Here is the question. At which pressure does the shortest interatomic distance of ZrSe2 (CdI2 type) reach 2.607 Å, within 0.007 Å? We answer it with PBE+D3(BJ) calculations in the unnamed plane-wave code. Nothing between the listed points is computed. The available settings are -1, 0, 0.9, 2.1, 4.5, 15 and 30 GPa.

The search begins at 0 GPa, which gives 2.684 Å. Right now we are too high. From physics, pressure usually brings the atoms closer together. So the next run should use 4.5 GPa. That run gives 2.654 Å. The last two runs define a straight line. That line reaches the target around 11.55 GPa. So we go to 15 GPa, which gives 2.603 Å. That is close enough to the target. The search took three runs.

Every run described above is in the next table. The rows follow the order of the runs.

| pressure (GPa) | shortest distance (Å) |
|---|---|
| 0 | 2.684 |
| 4.5 | 2.654 |
| 15 | 2.603 |